We searched 11 crystals of space group R-3m for a linear thermal expansion coefficient at 300 K of 16.86 ×10⁻⁶/K (tolerance 0.60 ×10⁻⁶/K), calculating one candidate after another with PET-OMAD-S in UPET.

Earlier calculations give the Debye temperature of each candidate:

```
candidate  elastic Debye temperature (K)
Nb2VB6                            885.83
CdSnSe2                           213.34
Sr2HN                             411.53
LuZr2B6                           766.43
ScZr2B6                           924.84
CsYS2                             271.64
Cu                                355.16
KYS2                              339.73
RbYS2                             298.85
LiRhO2                            437.52
KBiS2                             247.47
```

Earlier results for crystals of space group R-3m suggest that the linear thermal expansion coefficient at 300 K is mostly smaller where the Debye temperature is higher, and the search uses this as a guide.

The search starts with ScZr2B6, giving 5.45 ×10⁻⁶/K.

Too low. A lower Debye temperature should help, so KYS2 (339.73 K) comes next, giving 16.46 ×10⁻⁶/K.

So this is the one, and the search is complete after two runs.